**Finding a crystal with a given elastic constant C33 among crystals that contain titanium**

The candidates are 11 crystals that contain titanium. The goal is an elastic constant C33 of 284 GPa, within 10 GPa. We calculate the elastic constant C33 of one candidate after another, with PET-MAD-S 1.6 in UPET. Earlier calculations give the formation energy of each candidate. The table lists them.

```json
[
  {"candidate": "TiTa2Nb3N6", "structure": "P3m1", "formation energy (eV/atom)": -1.448},
  {"candidate": "TiAl2W", "structure": "P4/mmm", "formation energy (eV/atom)": -0.210},
  {"candidate": "TiAlMo2C2", "structure": "P6_3/mmc", "formation energy (eV/atom)": -0.523},
  {"candidate": "TiWPC", "structure": "P-6m2", "formation energy (eV/atom)": -0.699},
  {"candidate": "ScTiH4", "structure": "R-3m", "formation energy (eV/atom)": -0.603},
  {"candidate": "TiNbAl5W", "structure": "P4/mmm", "formation energy (eV/atom)": -0.250},
  {"candidate": "Ti4CN2", "structure": "I4/mmm", "formation energy (eV/atom)": -1.558},
  {"candidate": "TiNb2Si2", "structure": "P4/mbm", "formation energy (eV/atom)": -0.804},
  {"candidate": "Ti3AlGe2", "structure": "P6_3/mmc", "formation energy (eV/atom)": -0.317},
  {"candidate": "HfTi4NbC6", "structure": "P3m1", "formation energy (eV/atom)": -0.999},
  {"candidate": "Ti2NbN3", "structure": "P-3m1", "formation energy (eV/atom)": -1.711}
]
```

Earlier results for crystals that contain titanium help here. In these, the elastic constant C33 is mostly lower when the formation energy is higher. First candidate: Ti4CN2. Result: 382 GPa. Too high. Next is HfTi4NbC6, whose formation energy is higher (-0.999 eV/atom). The result is 454 GPa. This is further from the target, not closer. So the formation energy is not the only factor. We go on with the search after HfTi4NbC6. Since the value is too high, the search moves to a higher formation energy and takes Ti3AlGe2 (-0.317 eV/atom), which yields 153 GPa. From the last two results, a straight line points to a formation energy near -0.614 eV/atom. ScTiH4 is nearest among the rest, at -0.603 eV/atom. It gives 206 GPa. The value is too low. A lower formation energy should help, so we try TiNb2Si2 (-0.804 eV/atom). It gives 289 GPa. This crystal fits. The search stops here.